### Which of the crystals of space group P4/mmm has the wanted volume per atom

Among 10 crystals of space group P4/mmm, which one has a volume per atom of 10.6 Å³ to within 0.2 Å³? We calculate the volume per atom with SevenNet-l3i5 in SevenNet 0.13.0, taking one candidate at a time.

For every candidate we already know the mean atomic mass, as given in the following table.

<table>
<tr><th>candidate</th><th>mean atomic mass (u)</th></tr>
<tr><td>BaTi2PbO6</td><td>53.63</td></tr>
<tr><td>TaMo3</td><td>117.20</td></tr>
<tr><td>NaEuTl2</td><td>145.93</td></tr>
<tr><td>HfSn2Pb3O9</td><td>78.77</td></tr>
<tr><td>ZrWN2</td><td>75.77</td></tr>
<tr><td>VAl</td><td>38.96</td></tr>
<tr><td>SrTi2PbO6</td><td>48.65</td></tr>
<tr><td>LiInO2</td><td>38.44</td></tr>
<tr><td>NaSr2AuO4</td><td>57.40</td></tr>
<tr><td>CaTi2PbO6</td><td>43.90</td></tr>
</table>

We know from earlier results that, within crystals of space group P4/mmm, a higher mean atomic mass usually comes with a larger volume per atom, and we let this guide the choice.

Our first calculation is for HfSn2Pb3O9, and the result is 14.1 Å³. Too high. Following the rule of thumb, we move to a lower mean atomic mass and calculate NaSr2AuO4 (57.40 u), which gives 15.5 Å³. For NaSr2AuO4 the value has moved the wrong way, although the mean atomic mass suggested otherwise. This is a reminder that the mean atomic mass is only a rough guide, and the search continues. Since the value is too high, we choose VAl, which has a lower mean atomic mass of 38.96 u. The calculation yields 14.3 Å³. To bring the value down, the next candidate is LiInO2, with a lower mean atomic mass, namely 38.44 u. Its result is 10.6 Å³. The result agrees with the target within the tolerance, so the search ends with this crystal.